The question here is which of 11 crystals of three elements has a minimum direct gap of 2.232 eV, within 0.080 eV. I calculated the minimum direct gap for one candidate at a time with LDA in PySCF. All structures had first been relaxed using r2SCAN.

Below, each candidate is listed with its mean atomic mass, which is already known.

| candidate | structure | mean atomic mass (u) |
|---|---|---|
| SrSnO3 | I4/mcm | 50.87 |
| CaTiO3 | cubic perovskite | 27.19 |
| Pb2SeS | P4/mmm | 131.36 |
| HfGaAu | half-Heusler | 148.39 |
| ZrPdGe | half-Heusler | 90.09 |
| SrTiO3 | cubic perovskite | 36.70 |
| TaSbO5 | Pmc2_1 | 54.67 |
| BaTiO3 | cubic perovskite | 46.64 |
| CsCaBr3 | cubic perovskite | 82.54 |
| Ge3Te2Se | P-3m1 | 92.01 |
| Pb3Te2Se | P-3m1 | 159.30 |

For crystals of three elements, earlier results indicate that the minimum direct gap is mostly smaller where the mean atomic mass is higher. I chose the candidates accordingly.

I began with Pb2SeS, which gave 0.155 eV. This is too low, so I turned to a crystal with a lower mean atomic mass: TaSbO5, whose mean atomic mass is 54.67 u. It gave 0.835 eV. As the result was below the target, the next candidate needed a lower mean atomic mass. CaTiO3, with 27.19 u, gave 2.268 eV. Its value matches the target of 2.232 eV within the tolerance, so this is the crystal I was looking for.